Using PBE+D3(BJ) in Quantum ESPRESSO, we look for a crystal with an electron affinity of 5.136 eV, within 0.080 eV, among 12 sheets that contain chlorine. The candidates are calculated one by one. From earlier calculations we already know the band gap of every candidate. Here they are:

```
candidate           form  band gap (eV)
CdGeCl6     single layer           2.59
In2NCl      single layer           1.00
Mg2Br3Cl        2 layers           4.77
CaCdCl4     single layer           4.10
ZnCd2Cl6    single layer           4.05
ZnCdBr2Cl2  single layer           3.52
Mg2ZnCl6        2 layers           4.74
CdHgCl4     single layer           2.74
InAgCl4     single layer           2.04
AlAgCl4         2 layers           3.05
InClO           2 layers           2.55
CuTe2Cl     single layer           0.82
```

Among sheets that contain chlorine, earlier results show the electron affinity mostly falling as the band gap rises: a larger band gap usually means a smaller electron affinity. This guides the search.

For CdHgCl4, our first candidate, the calculation gives 4.931 eV.

Too low. Next is InClO, whose band gap is smaller, at 2.55 eV. Its result is 5.127 eV.

We are within the tolerance now, so the search stops here with this crystal after two runs.